The question is which of 17 crystals of space group Fm-3m has a band gap of 2.4 eV, within 0.2 eV. I calculate the band gap with r2SCAN in the unnamed code, one candidate at a time. Earlier calculations give the shortest interatomic distance for each candidate, as follows.

| candidate | shortest distance (Å) |
|---|---|
| Mg2FeH6 | 1.54 |
| NiSi2 | 2.33 |
| WGe2 | 2.63 |
| K2NaYF6 | 2.15 |
| Mg2OsH6 | 1.68 |
| KRb2TlF6 | 2.16 |
| Be2Si | 2.29 |
| Nb3Ru | 2.79 |
| Cs2NaScCl6 | 2.49 |
| Cs3Bi | 4.06 |
| K2PtH6 | 1.64 |
| Rb3AsF6 | 2.05 |
| NaScTl2F6 | 2.02 |
| MoTe2 | 2.88 |
| Rb2InAgF6 | 2.07 |
| Ca2Si | 3.10 |
| Cs2PtH6 | 1.64 |

Earlier results for crystals of space group Fm-3m show that those with a larger shortest interatomic distance mostly have a smaller band gap. This relation guides the choice among the candidates.

First run: Mg2OsH6, giving 3.8 eV.

That is too high, so the next candidate should have a larger shortest interatomic distance. I chose Rb2InAgF6, whose shortest interatomic distance is 2.07 Å. It gives 2.4 eV.

That matches the target of 2.4 eV, and the search ends after two runs.